One candidate at a time, the maximum zone-centre phonon frequency without LO shift is calculated with PET-MAD-S 1.6 in UPET until one of 10 crystals that contain germanium gives 346.38 cm⁻¹ within 20.00 cm⁻¹. Listed below, the mean atomic mass of every candidate, known beforehand.

```
candidate,mean atomic mass (u)
Pt4SiGe3 (Pm),128.29
TaWSi2Ge2 (Amm2),94.37
TiWGeC (R3m),79.09
Si2Ge2PbC (P3m1),70.11
Si3Ge7 (R3m),59.27
Si5GeSn2 (P3m1),56.31
ZnCu2GeS4 (Ama2),49.17
GeSn2Pb (P-4m2),129.31
Pd3PtGe4 (Pm),100.61
Si3GeSnC3 (Pm),38.95
```

Among crystals that contain germanium, those with a higher mean atomic mass have mostly had a lower maximum zone-centre phonon frequency without LO shift in earlier results. The choice follows this trend.

Starting with Pd3PtGe4, the maximum zone-centre phonon frequency without LO shift comes out as 229.44 cm⁻¹. A lower mean atomic mass should raise the result. Candidate TiWGeC (79.09 u) gives 645.86 cm⁻¹. A straight line through the last two results puts the target at a mean atomic mass of about 94.57 u. Nearest among those left: TaWSi2Ge2 (94.37 u), giving 332.49 cm⁻¹. This crystal meets the target within tolerance, found after three runs. End of search.